### Target minimum direct gap among crystals that contain indium

mBJ calculations in VASP, one candidate at a time, seek a minimum direct gap of 3.00 eV (within 0.10 eV) among 11 crystals that contain indium. Structures had been relaxed with PBEsol before these calculations.

The mean atomic mass of each candidate is already known:

| candidate | structure | mean atomic mass (u) |
|---|---|---|
| ScInN2 | P-4m2 | 46.9 |
| In3AsP2 | I-4m2 | 80.2 |
| LiInO2 | I4_1/amd | 38.4 |
| AlInSe3 | C2/m | 75.7 |
| Al7InN8 | Cm | 26.0 |
| ScInCu2O4 | C2/m | 43.9 |
| ScGaIn2O6 | R3 | 44.0 |
| GaIn2BiO6 | R3 | 60.4 |
| Mg3GaInO6 | R3m | 32.1 |
| Ga2InN3 | R3 | 49.4 |
| Al2GaInO6 | Cm | 33.5 |

In earlier results for crystals that contain indium, the minimum direct gap is mostly smaller where the mean atomic mass is higher. Candidates are chosen accordingly.

The first candidate is Mg3GaInO6, with a minimum direct gap of 4.24 eV.

The result is too high, so ScInN2 follows, with a higher mean atomic mass of 46.9 u. It yields 2.97 eV.

The value falls inside the tolerance, so the search stops with this crystal.